Among 13 crystals of three elements, which one reaches a formation energy of -1.55 eV/atom, within 0.07 eV/atom? We calculate the formation energy with PBE in VASP, candidate by candidate. The table gives the known mean atomic mass of each candidate:

| candidate | structure | mean atomic mass (u) |
|---|---|---|
| Y4Sb2Te3 | P-43m | 109 |
| Ni11SbAs2 | Amm2 | 66 |
| TaHgO3 | cubic perovskite | 86 |
| Pt3As2Se2 | I2_13 | 128 |
| Nb6InSn | Pm-3 | 99 |
| LiZrS2 | R3m | 41 |
| Ga3InAs4 | Cm | 78 |
| ZrMoN2 | R-3m | 54 |
| BaNi2Sn2 | P2_1/m | 98 |
| FeCoF4 | Cmmm | 32 |
| Mn2HgSn2 | Cmce | 110 |
| LiInO | P-42m | 46 |
| Mn2CdO4 | Fddd | 41 |

For crystals of three elements, mean atomic mass and formation energy tend to rise together. A higher mean atomic mass mostly means a higher formation energy. This trend steers the search.

We start with Ni11SbAs2. The result is -0.11 eV/atom. Too high. The next choice is LiZrS2, whose mean atomic mass is lower, at 41 u. Its result is -1.52 eV/atom. With -1.52 eV/atom, LiZrS2 reaches the target of -1.55 eV/atom. The search ends after two runs.